## Crystals that contain tin screened for volume per atom

The target is a volume per atom of 31.2 Å³, within 0.8 Å³. The candidates are 12 crystals that contain tin. They are calculated one after the other with RPBE in VASP 6.6.1. For guidance, here is the known mean atomic mass of each candidate:

| candidate | mean atomic mass (u) |
|---|---|
| Sn2TeS (P4/mmm) | 99.27 |
| CdSnP2 (I-42d) | 73.27 |
| CoCuSn2 (Pnnm) | 89.97 |
| CuPdSn2 (Pnnm) | 101.85 |
| Si6SnC (P-42m) | 37.40 |
| Ni3SnPbS2 (R-3m) | 80.87 |
| Si3Sn2Pb3 (P3m1) | 117.91 |
| GeSnO4 (Cmmm) | 42.56 |
| Ti2SnO6 (C222) | 34.49 |
| TiSnO4 (Cmmm) | 38.43 |
| Si3Sn5 (P-43m) | 84.73 |
| SnC2O6 (C222) | 26.53 |

The choice is guided by earlier results. For crystals that contain tin, a higher mean atomic mass mostly means a larger volume per atom.

For the first candidate, Si6SnC, the volume per atom is 19.3 Å³. Since the result is too low, the next choice is Si3Sn5, with a higher mean atomic mass of 84.73 u. The calculation gives 30.9 Å³. This crystal is the one we were looking for. The search ends after two runs.